The task was to find which of 15 crystals that contain antimony had a maximum zone-centre phonon frequency without LO shift of 956.5 cm⁻¹, within 10.0 cm⁻¹. The maximum zone-centre phonon frequency without LO shift was calculated with PBEsol in GPAW for one candidate at a time.

Earlier calculations had given the bulk modulus for each candidate, as shown in the following table.

\begin{tabular}{lr}
\hline
candidate & bulk modulus (GPa) \\
\hline
K3Cu3Sb2 (R-3m) & 23.01 \\
Al2InSbP2 (Cm) & 68.39 \\
AlInSbP (P3m1) & 59.73 \\
Al4SbAs3 (P-43m) & 66.46 \\
InAlSb2 (R3m) & 48.79 \\
AlGaSbAs (I2\_12\_12\_1) & 61.97 \\
LaSb (rock salt) & 57.74 \\
KLi2Sb (Heusler) & 26.84 \\
Al2In2Sb3P (Pmm2) & 54.30 \\
NaHgSb (P6\_3/mmc) & 27.38 \\
In4Sb3P (P-43m) & 48.58 \\
InSbTe2 (R-3m) & 41.46 \\
Al8SbAs7 (Pm) & 69.33 \\
In2SbP (P-4m2) & 53.81 \\
BSbO4 (I4\_1/amd) & 224.15 \\
\hline
\end{tabular}

Since earlier results for crystals that contain antimony mostly paired a higher bulk modulus with a higher maximum zone-centre phonon frequency without LO shift, this was used to decide which candidate to try. The first calculation was for Al8SbAs7, and the result was 370.4 cm⁻¹. Because the result was too low, the search turned to a higher bulk modulus. BSbO4, with a bulk modulus of 224.15 GPa, gave 961.9 cm⁻¹. This was the crystal that was being looked for, so the search ended.